Finding the pressure at which MnCuO2 (P4/mmm) reaches a given lattice parameter c

We seek the pressure at which MnCuO2 (P4/mmm) has a lattice parameter c of 4.8091 Å. A deviation of 0.0200 Å is accepted. The lattice parameter c is calculated with PBE, using VASP. Only the settings 0, 1.5, 3, 4.5 and 6 GPa can be computed. Values between them are not available.

The first setting is 6 GPa. It gives 4.6659 Å. So far the result is too low. It is known that pressure usually shortens the lattice parameters. The search therefore moves to 3 GPa. The value there is 4.8208 Å. This is within the tolerance. No further run is needed. An interpolation between the runs places the exact value of 4.8091 Å at about 3.23 GPa.